Which of 10 crystals that contain hafnium has a Debye temperature of 591.65 K, within 8.00 K? The Debye temperature is calculated with PET-OMat-S in UPET 0.3.1 for one candidate at a time. The table below lists the mean atomic mass, already known, for each candidate.

| candidate | mean atomic mass (u) |
|---|---|
| Hf4CN2 (I4/mmm) | 107.7 |
| HfTiVN3 (Imm2) | 53.2 |
| Zr3Hf2TiN4 (Cm) | 73.5 |
| Hf4CN3 (C2/m) | 96.0 |
| ZrHfInC (P-6m2) | 99.1 |
| Zr2Hf3TiN6 (P2/m) | 70.8 |
| Hf2Ti2VN5 (I4mm) | 57.4 |
| Hf5NbCN5 (P3m1) | 89.0 |
| HfTaNbVO8 (Cmm2) | 52.6 |
| ZrHf5N6 (P-3m1) | 89.0 |

Among crystals that contain hafnium, a higher mean atomic mass has mostly gone with a lower Debye temperature in earlier results, and this guides the search.

The first candidate is ZrHf5N6, and its Debye temperature comes out as 477.18 K. Since the result is too low, the next candidate has a lower mean atomic mass. This is Hf2Ti2VN5, at 57.4 u, and it gives 594.15 K. The crystal thus meets the target within the tolerance, and the search ended.